The task is to find which of 12 crystals of space group I4/mmm has a density of 1.60 g/cm³, within 0.30 g/cm³. The density is calculated for one candidate at a time with PBE in the unnamed plane-wave code. We already have the mean atomic mass for all candidates, as listed here.

```
candidate,mean atomic mass (u)
Al6CuPt2,68.4
Rb3Na2Br5,70.2
Sr2HgSn,123.6
NaLiO,15.3
Sc2AlN3,26.5
MgPb2F6,61.4
Sc3GaN4,32.6
Pt3Rh5,137.5
Al2Os,81.4
CoNi2Si6,38.3
Sc3Al2N5,25.9
Sc4GaN5,32.0
```

Among crystals of space group I4/mmm, a higher mean atomic mass has mostly gone with a higher density in earlier results, and the search uses this to choose the next candidate.

We start with Pt3Rh5, which gives 15.60 g/cm³. Too high, so we choose a lower mean atomic mass. The next candidate is NaLiO (15.3 u), which gives 1.72 g/cm³. That settles it after two runs: this crystal is the one we were looking for.